The question now is which of 10 crystals of space group Imm2 has a band gap of 0.57 eV, to within 0.10 eV. I calculate the band gap with r2SCAN+D3(BJ) in VASP, one candidate at a time. I should add that the structures themselves were relaxed earlier with PBEsol, not with the method used for these values. The following table gives the mean atomic mass of the candidates, which is known beforehand.

```
candidate   mean atomic mass (u)
Si2GeSnSe8                 73.27
AlGaInSb3                  96.13
Al3In2As4P                 64.12
Si2GeSnO8                  31.29
In3SbP2                    88.03
AlGaInAs3                  72.72
SiSnC2O8                   24.90
BaAl2In2                   84.19
AlGaInN3                   42.26
SiGeSnCO8                  29.95
```

Among crystals of space group Imm2, a higher mean atomic mass has mostly gone with a smaller band gap in earlier results, so I let that steer the search.

Starting with AlGaInN3, I get 1.60 eV.

The result is too high. The next candidate should have a higher mean atomic mass, so I take AlGaInAs3, with 72.72 u, and obtain 0.99 eV.

A straight line through the last two results puts the target at a mean atomic mass of about 93.69 u. Of the crystals left, AlGaInSb3 comes nearest, at 96.13 u, and it gives 0.63 eV.

This is near enough to 0.57 eV, and I take this crystal as the one sought.